**The mean nearest-neighbour distance of CdGeN2 (P3m1) versus the biaxial strain in the (0001) plane, and where it meets the target**

Using LDA in VASP, I searched for the biaxial strain in the (0001) plane at which CdGeN2 (P3m1) has a mean nearest-neighbour distance of 1.9352 Å, within 0.0009 Å. Keep in mind that calculations could only be done for 0, +1, +2 and +3 %.

First try: +1 %, which gives 1.9284 Å.

Here the physics helps: stretching a crystal usually moves its atoms apart. With the current value too low, the search moves to +2 %, giving 1.9347 Å. That matches 1.9352 Å within tolerance, so the search is done.